We want the biaxial strain in the (0001) plane at which Li2TaNbO6 (R3) has a minimum direct gap of 3.573 eV, give or take 0.006 eV. To find it we run PBE calculations with Quantum ESPRESSO 7.5. Now, runs can be done at -2.4, -1.2, 0, +1.2 and +2.4 %, but not at any other setting.

Our opening run at 0 % yields 3.604 eV. That is too high, and from a single run we can't tell which way to move, so the second run goes at -2.4 %. It gives 3.653 eV. From the last two runs, a straight line suggests about +1.5 %. So +1.2 % is next, being the nearest we have, and it comes out at 3.573 eV. That is within the tolerance of the target, so the search stops here.